Minimum direct gap as the selection criterion among crystals of four elements

The target was a minimum direct gap of 3.7 eV, within 0.1 eV, among 11 crystals of four elements. Calculations used LDA in Quantum ESPRESSO 7.5, one candidate at a time.

Earlier calculations had already given the formation energy for every candidate. These values are shown in the table.

```
candidate    structure  formation energy (eV/atom)
Cs2In2Br3F3        R3m                     -2.0595
MgZn3PbS5          R3m                     -0.8606
ScAlCO            R-3m                     -1.9097
MgZn4SeS4          R3m                     -0.9571
Zn6Te2SeS3        P3m1                     -0.6149
NaLaSn2O6         Pmm2                     -2.4133
Al2Ga3As2P3        R3m                     -0.4297
Sc2AlGaO6           Cm                     -3.2816
NaCNO              R3m                     -1.0807
Sr2LaNbO6         Amm2                     -3.1772
YGaBiN3           P3m1                     -0.5381
```

The search drew on earlier results for crystals of four elements, in which a higher formation energy mostly coincided with a smaller minimum direct gap.

The search began with Zn6Te2SeS3, which gave 0.3 eV. Below target, so the search moved to a lower formation energy: Sr2LaNbO6 (-3.1772 eV/atom) gave 1.8 eV. Since the value fell short of the target, Sc2AlGaO6 was chosen for its lower formation energy of -3.2816 eV/atom. Its result was 4.2 eV. The search ended without a match. Based on the results so far and the rule that guided the search, the wanted crystal was expected to have a formation energy between -3.2816 eV/atom and -3.1772 eV/atom, but no untried candidate fell in that range. The closest result was that of Sc2AlGaO6, at 4.2 eV.